Share of La replaced by Ca as a control parameter for the density of states near the Fermi level of LaAs (rock salt)

The aim here is to find the share of La replaced by Ca at which the density of states near the Fermi level of LaAs (rock salt) equals 0.33 states/eV per atom to within 0.01 states/eV per atom. The calculations use PBE as implemented in the unnamed code. Calculations are available only at 0, 3.7, 6.25 and 12.5 %.

The first run, at 6.25 %, gives 0.21 states/eV per atom. Since the result is too low and its dependence on the setting is not yet known, a second run follows at 3.7 %. It yields 0.19 states/eV per atom.

This moved away from the target. The search therefore turns to the other side, at 12.5 %, which gives 0.33 states/eV per atom. The result is close enough to 0.33 states/eV per atom to lie within the tolerance, so the search stops here.